Screening crystals of space group R-3m for a target Young's modulus

The goal is to find, among 10 crystals of space group R-3m, a crystal with a Young's modulus of 74.5 GPa. A deviation of 8.0 GPa is accepted. The Young's modulus of each candidate is computed separately with MACE-MPA-0+D3(BJ) in MACE. Earlier calculations provide one volume per atom per candidate. The table lists these values.

```
candidate   volume per atom (Å³)
KYS2                      25.208
Sc4AlN5                   10.620
Zr3HfO8                   11.122
Ga3InCd2O8                12.229
NaLaTe2                   33.016
MgHgO2                    13.532
AlGaAg2O4                 11.715
As2Te2Se                  26.376
KBiS2                     26.634
Li7Au2N3                  11.214
```

For crystals of space group R-3m, earlier results link the volume per atom and the Young's modulus. Where the volume per atom is larger, the Young's modulus is mostly lower. This guides the selection.

Candidate one is As2Te2Se. Its calculated Young's modulus is 36.5 GPa.

The result falls short of the target. So we choose KYS2, whose volume per atom is smaller at 25.208 Å³. Its result is 74.3 GPa.

This crystal meets the requirement. The search ends after two runs.